For SiGe3 (P6_3mc), the biaxial strain in the (0001) plane is sought at which the density comes to 4.77 g/cm³ within 0.01 g/cm³. The runs use Tersoff in LAMMPS. Calculations are available only at the following settings: -2.4, -1.6, -0.8 and 0 %.

The run at 0 % comes first and gives 4.66 g/cm³.

It is known that stretching a crystal usually lowers its density. As the value is too low, the search moves to −1.6 % and obtains 4.77 g/cm³.

With this value inside the tolerance, the search is complete after two runs.